For Sc2Ge2Te5 (P-3m1), the goal is a band gap of 0.702 eV within 0.004 eV, and the biaxial strain in the (0001) plane that gives it is sought through rev-vdW-DF2 calculations in Quantum ESPRESSO. Only the settings -1, 0, +1 and +2 % were available for the runs.

With the setting at 0 %, the first result is 0.627 eV. The result lies below the target. To find out which way to move, the next run is made at −1 %, which gives 0.547 eV.

The last two runs, joined by a straight line, point to about +0.9 %. The run is made at +1 %, the nearest available setting, with a result of 0.700 eV. This is within the tolerance, and the search ends after three runs.

Below, the runs are collected in the order in which they were performed.

| strain (%) | band gap (eV) |
|---|---|
| 0 | 0.627 |
| −1 | 0.547 |
| 1 | 0.700 |